## Screening crystals that contain tantalum for a target Young's modulus

The goal was to identify which of 10 crystals that contain tantalum has a Young's modulus of 398.09 GPa to within 10.00 GPa. For this purpose, the Young's modulus was calculated with PET-OMAD-S in UPET 0.3.1, one candidate after another. The candidates and their formation energy, taken from earlier calculations, are summarised in the following table.

```
candidate    structure  formation energy (eV/atom)
Zr3Ta2Nb2N7        R3m                       -1.50
ZrTaGe2           R-3m                       -0.45
TaNbP2          P4/mmm                       -0.59
TiTa2NbAl8        Imm2                       -0.32
Ta2NbAl2W3          C2                       -0.10
Ta2NbVC4          Pmm2                       -0.60
TaPd            P4/mmm                       -0.32
Ta2V2CN3         P-6m2                       -1.00
TaNbB2            Amm2                       -0.86
Zr2TaNbN4           Cm                       -1.64
```

Earlier results for crystals that contain tantalum link a higher formation energy to a lower Young's modulus in most cases, and this tendency served as a guide in choosing among them.

We began with TaPd, for which the calculation yields 236.28 GPa.

As the value lies below the target, the search continued with Ta2V2CN3, which has a lower formation energy of -1.00 eV/atom and gives 411.52 GPa.

A straight line through the last two results puts the target at a formation energy of about -0.95 eV/atom. Of the candidates left, TaNbB2 comes nearest, with -0.86 eV/atom. It gives 441.24 GPa.

Against the rule of thumb, TaNbB2 yields a value further from the target, so the formation energy alone cannot account for the trend. We continued with the candidates still left. As the value lies above the target, the search continued with Ta2NbVC4, which has a higher formation energy of -0.60 eV/atom and gives 403.65 GPa.

This crystal is therefore the one sought, and the search ended after four runs.